Target: a band gap of 1.1 eV, with a tolerance of 0.2 eV. Candidates: 14 crystals of space group C2/m. Each is calculated in turn with RPBE in Quantum ESPRESSO. These calculations start from structures that had already been relaxed with PBE. Here are the candidates with their known mean atomic masses:

```
candidate,mean atomic mass (u)
Si3Ge,39.22
Sc3InN4,38.21
Ta3AlCo8,86.77
ZrSi3O8,25.29
Sc3In2N5,43.45
Sr2ZnB2O6,32.57
TiSi3O8,21.68
ScGaN2,35.67
Ta2NbAlCo8,79.44
Sr4MgZnB4O12,30.70
Al5Ni,32.27
Li5NbO5,18.87
Hf2Ru5N7,68.60
HfSi3O8,32.56
```

We choose candidates with one rule in mind: in earlier results for crystals of space group C2/m, those with a higher mean atomic mass mostly had a smaller band gap.

For TiSi3O8, the first crystal calculated, the band gap is 1.8 eV.

The value is above the target. A higher mean atomic mass is therefore sought, and Sr4MgZnB4O12 (30.70 u) is calculated next, giving 4.3 eV.

With Sr4MgZnB4O12, the value moved the wrong way despite the guide, which shows that the mean atomic mass does not decide everything. We carry on. Since the result lies above the target, a crystal with a higher mean atomic mass is taken next: Hf2Ru5N7, at 68.60 u, which gives 0.0 eV.

Because the result is too low, Si3Ge is calculated next. Its mean atomic mass of 39.22 u is lower, and it yields 0.6 eV.

That's too low, so next is a crystal with a lower mean atomic mass: HfSi3O8, at 32.56 u. It gives 3.6 eV.

Drawing a straight line through the two latest results gives a mean atomic mass of about 38.11 u. We take Sc3InN4, at 38.21 u the closest of those left, and get 1.1 eV.

This is the crystal we were looking for, so the search ends here.